Locating the strain along [100] under uniaxial stress at which Ge2Sn2Se3S (Pm) reaches a set minimum direct gap

At which strain along [100] under uniaxial stress does the minimum direct gap of Ge2Sn2Se3S (Pm) reach 1.28 eV, within 0.01 eV? We answer this with mBJ calculations in VASP. All crystals entered the calculations in structures previously relaxed with rev-vdW-DF2. The available runs cover -2.4, -1.2, 0, +1.2 and +2.4 % and no other settings.

Starting from 0 %, the calculation returns 1.21 eV. The result falls short of the target. To find the direction, we run at -1.2 % and obtain 1.14 eV. A straight line through the last two runs reaches the target at about +1.2 %. The nearest available setting is +1.2 %, which gives 1.24 eV. Drawing a straight line through the last two points gives about +2.2 %. The nearest setting we can use, +2.4 %, yields 1.28 eV. With this, the target is met and the search is complete.